Selecting among crystals of space group R3m by minimum direct gap

The task is to find which of 9 crystals of space group R3m has a minimum direct gap of 0.147 eV, within 0.020 eV. The minimum direct gap is computed with PBE in FLEUR, one candidate at a time. Before these calculations, all structures had been relaxed with PBEsol. For each candidate the mean atomic mass is known in advance. The values are as follows.

```
candidate  mean atomic mass (u)
SiPbC2                    64.83
Al2O3                     20.39
Y2Sc2AlN5                 36.47
MgPbTeSe                 109.52
GaIn3AsP3                 72.75
Y2Sc2InN5                 45.26
Y2Sc2GaN5                 40.75
KNbS3                     45.64
AlBSbAs                   58.62
```

We rely on a trend seen earlier for crystals of space group R3m: where the mean atomic mass is higher, the minimum direct gap is mostly smaller. This helps decide which candidate comes next.

1. First up is SiPbC2, with a calculated minimum direct gap of 0.840 eV.
2. Since the value is too high, the next choice is GaIn3AsP3, whose mean atomic mass of 72.75 u is higher. It yields 0.153 eV.

That meets the requirement, and this crystal is the one the search was after. The search took two runs.